The question is at which biaxial strain in the (001) plane the mean nearest-neighbour distance of ZnSe (zinc blende) reaches 2.4674 Å, within 0.0009 Å. This can be answered with calculations using Stillinger-Weber in LAMMPS. Runs can be set up at 0, +0.75, +1.5 and +2.25 %, but not at any setting other than these.

I started at 0 %, which gives 2.4548 Å. The value so far is too low. Since stretching a crystal usually moves its atoms apart, the next setting to try is +1.5 %, which gives 2.4671 Å. That falls within the tolerance around the target, which ends the search.